## Finding the strain along [010] under uniaxial stress at which Si5Ge6Sn (Pmm2) reaches a target mean nearest-neighbour distance

The question is at which strain along [010] under uniaxial stress the mean nearest-neighbour distance of Si5Ge6Sn (Pmm2) reaches 2.4693 Å, within 0.0009 Å. This can be answered with calculations using GFN1-xTB in tblite. Only the following settings can be run: -1.5, -0.75, 0, +0.75 and +1.5 %.

At 0 % the result is 2.4648 Å.

The value so far is too low. Since stretching a crystal usually moves its atoms apart, the next setting to try is +1.5 %, which gives 2.4723 Å.

From a straight line through the two most recent results, the target should be at about +0.90 %. The run at +0.75 %, as close as possible to that, gives 2.4690 Å.

This result is close enough to 2.4693 Å, and the search ends after three runs.

The full list of runs, in the order they were carried out, is below.

\begin{tabular}{lr}
\hline
strain (\%) & mean nearest-neighbour distance (Å) \\
\hline
0 & 2.4648 \\
1.5 & 2.4723 \\
0.75 & 2.4690 \\
\hline
\end{tabular}